The pressure at which the band gap of ScCu3Se3 (R-3) reaches 0.487 eV, within 0.010 eV, is determined from PBEsol calculations performed with VASP 6.6.1. Runs could be performed at 0, 5, 10 and 15 GPa only.

The search is started at 0 GPa, where 0.734 eV is obtained. The value from the first run at an extreme setting was found to be too high, which left settings on one side only. 5 GPa was taken next and gave 0.693 eV. The direction is confirmed but the distance is too short, so the next run is placed at 10 GPa. It results in 0.616 eV. A linear estimate from the last two runs places the target near 18.4 GPa, so the closest available setting, 15 GPa, is used next and yields 0.482 eV. The tolerance is therefore satisfied, and the search was completed after four runs.

Every run is reported in the table below in the order in which it was made.

| pressure (GPa) | band gap (eV) |
|---|---|
| 0 | 0.734 |
| 5 | 0.693 |
| 10 | 0.616 |
| 15 | 0.482 |